This brief seeks the biaxial strain in the (010) plane that brings the strain normal to the plane of YNbO4 (P2/c) to 2.18 % within 0.20 %, using SevenNet-l3i5 in SevenNet. Only the following settings can be calculated: -2, -1, +1 and +2 %.

At -1 %, the first result is 1.04 %.

Because a crystal that is stretched in a plane usually gets thinner across it, a value that is too low points towards -2 %. That setting yields 2.17 %. The result is close enough to the target, and no further runs are needed.